## Step by step: reaching a chosen mean nearest-neighbour distance in IrMo (R-3m) by changing the biaxial strain in the (0001) plane

Using SevenNet-0 in SevenNet 0.13.0, we calculate the mean nearest-neighbour distance of IrMo (R-3m) at several settings of the biaxial strain in the (0001) plane, looking for the one that gives 2.7365 Å within 0.0010 Å. Runs are available at 0, +1.5, +3 and +4.5 % and at no other settings.

Our starting point is 0 %, which gives 2.7643 Å. The value from the first run, made at the end of the range, is too high. The remaining settings all lie on one side, so +1.5 % comes next. It yields 2.7526 Å. From a linear estimate through the last two runs we get about +3.6 %, so we run at the nearest available setting, +3 %. It gives 2.7444 Å. The straight line through our last two points crosses the target near +4.4 %. Running at +4.5 %, the closest setting, gives 2.7371 Å. That result is close enough to 2.7365 Å, and we can stop.